**Tuning the volume per atom of SiO2 (P6_422) by strain along [1-100] under uniaxial stress**

Search for the strain along [1-100] under uniaxial stress that brings the volume per atom of SiO2 (P6_422) to 13.672 Å³, within 0.010 Å³. The values are calculated with r2SCAN in VASP 6.6.1. The calculations can be done at 0, +1.5, +3 and +4.5 % and at no other setting.

First run: +1.5 %, giving 13.740 Å³.

Because stretching a crystal usually gives it more volume and the current value is too high, the next setting to try is 0 %. This yields 13.671 Å³.

The target was 13.672 Å³. This result is within the tolerance, so the search ends.

The runs, interpolated, place exactly 13.672 Å³ near +0.02 %.